For Zn2CdSe2S (P3m1), a lattice parameter c of 10.0453 Å is wanted, within 0.0040 Å. The pressure that gives it is found from SevenNet-0 calculations in SevenNet 0.13.0. Available settings: 0, 0.5, 1 and 1.5 GPa. No other settings can be run.

At 0 GPa, a first value of 10.0703 Å is obtained. 1 GPa is chosen next. The reason is that the current value is too high and pressure usually shortens the lattice parameters. The run at 1 GPa gives 10.0168 Å. A straight line through the last two runs reaches the target at about 0.47 GPa. The nearest available setting is 0.5 GPa. It gives 10.0430 Å. This lies within the tolerance of the target. The search is finished after three runs.